The density of BaTiO3 (cubic perovskite) is to reach 6.094 g/cm³, within 0.010 g/cm³, by choice of the strain along [111] under uniaxial stress. Runs use r2SCAN in VASP. Calculations can be run at -3, -1.5, 0, +1.5 and +3 % only.

At 0 % the result is 6.014 g/cm³. So far the result is too low, and because stretching a crystal usually lowers its density, the search moves to -3 %: 6.122 g/cm³. The target lies between the results at -3 % and 0 %, so -1.5 % is next. It gives 6.068 g/cm³. No setting meets the tolerance. The target of 6.094 g/cm³ lies between the results for the neighbouring settings -3 % and -1.5 %, but neither is close enough. The closer is -1.5 %, with 6.068 g/cm³. A straight line between the two reaches the target at about -2.2 %.